**Finding the strain along [100] under uniaxial stress that gives SiGeO4 (Cmmm) a target mean nearest-neighbour distance**

Goal: a mean nearest-neighbour distance of 1.8091 Å for SiGeO4 (Cmmm), within 0.0020 Å, by varying the strain along [100] under uniaxial stress. All runs use SevenNet-l3i5 in SevenNet 0.13.0. Only the settings -2.4, -1.2, 0, +1.2 and +2.4 % are available for runs.

A first run at 0 % yields 1.8177 Å.

The current value is too high. Since stretching a crystal usually moves its atoms apart, the next run uses -2.4 %, which gives 1.7986 Å.

Drawing a straight line through the last two runs puts the target at about -1.1 %. The run at -1.2 %, nearest to it, gives 1.8088 Å.

That is close enough to 1.8091 Å, and no further runs are made.